Electron affinity across films with (100) faces: a screening study

The question is which of 11 films with (100) faces has an electron affinity of 3.629 eV, within 0.050 eV. The electron affinity is calculated for one candidate at a time with BLYP in SIESTA. Before these calculations, all structures were relaxed with PBE.

The table below lists the band gap for each candidate, taken from earlier calculations.

```json
[
  {"candidate": "Si5Ge(100)", "crystal structure": "I-4m2", "film": "7.8 Å, H-capped", "band gap (eV)": 1.4},
  {"candidate": "AlGaO3(100)", "crystal structure": "–", "film": "12 Å, Al at the surface", "band gap (eV)": 3.0},
  {"candidate": "Sc2GeTe3Se(100)", "crystal structure": "Imm2", "film": "8.7 Å", "band gap (eV)": 0.5},
  {"candidate": "Ga5Sb2As2P(100)", "crystal structure": "Imm2", "film": "6.3 Å", "band gap (eV)": 0.5},
  {"candidate": "TiSiO4(100)", "crystal structure": "Cmmm", "film": "12.6 Å", "band gap (eV)": 1.4},
  {"candidate": "ScAlGa2O6(100)", "crystal structure": "–", "film": "12 Å, Sc at the surface", "band gap (eV)": 3.4},
  {"candidate": "As2Te3(100)", "crystal structure": "C2/m", "film": "20.9 Å", "band gap (eV)": 0.6},
  {"candidate": "Al2O3(100)", "crystal structure": "C2/m", "film": "17.4 Å", "band gap (eV)": 4.4},
  {"candidate": "AlGa2InO6(100)", "crystal structure": "–", "film": "12 Å, In at the surface", "band gap (eV)": 2.3},
  {"candidate": "Ga2InAsP2(100)", "crystal structure": "Imm2", "film": "6.1 Å", "band gap (eV)": 0.6},
  {"candidate": "ScSnSe2I(100)", "crystal structure": "I-4m2", "film": "9.0 Å", "band gap (eV)": 1.4}
]
```

Earlier results for films with (100) faces show that those with a larger band gap mostly have a smaller electron affinity, and this guides the choice.

1. A first calculation, for ScAlGa2O6(100), yields an electron affinity of 2.907 eV.
2. This is too low, so a crystal with a smaller band gap is next: AlGa2InO6(100), with 2.3 eV. It gives 4.162 eV.
3. A straight line through the last two results puts the target at a band gap of about 2.8 eV. Of those left, AlGaO3(100) comes nearest (3.0 eV), and it gives 3.655 eV.

Its value matches the target of 3.629 eV within the tolerance, so the search ends here.